We want to find the biaxial strain in the (001) plane that brings the strain normal to the plane of Zr2TiPb3O9 (Pm) to 2.29 %, with a tolerance of 0.30 %, using PBEsol calculations in Quantum ESPRESSO 7.5. In this exercise the calculations can be carried out only at the settings -2, -1, +1 and +2 %, so the answer must be chosen from among these values.

The first run, at -2 %, gives 2.92 %.

At this stage the value is too high. It is known that a crystal that is stretched in a plane usually gets thinner across it, and so the setting -1 % should bring the value closer to the target. The run gives 1.30 %. No available setting meets the tolerance. The target of 2.29 % lies between the results for the neighbouring settings -2 % and -1 %, but both miss it by too much. Of the two, -2 % comes closest, giving 2.92 %, and a straight-line interpolation between them places the target at about -1.6 %.